Question: which of 10 crystals that contain phosphorus reaches an effective electron mass of 0.476 mₑ, within 0.010 mₑ? I compute candidates one by one using PBEsol in CP2K. The crystal structures were relaxed beforehand with r2SCAN. Known band gaps from earlier calculations, one per candidate:

```
candidate	structure	band gap (eV)
Cs3KP2O6F2	Pmn2_1	4.6
KPH2SeO3	Cm	3.8
AlGa4InP6	P3m1	0.9
Ba3GaPO7	P6_3mc	3.3
AlGa2In3P6	Pm	1.0
Na2Ag7P3	C2/m	0.8
Al3In2P5	R3m	1.0
Al5B2P7	R3m	1.0
K2PO3F	Pnma	4.6
Ba3AlPO7	P6_3mc	3.3
```

For crystals that contain phosphorus, earlier results show band gap and effective electron mass mostly rising together: a larger band gap usually means a larger effective electron mass. I pick candidates accordingly.

First, Al5B2P7: 0.342 mₑ. Below the target, so the next candidate should have a larger band gap. Ba3GaPO7, at 3.3 eV, gives 0.478 mₑ. This is the crystal I was looking for, so the search ends here.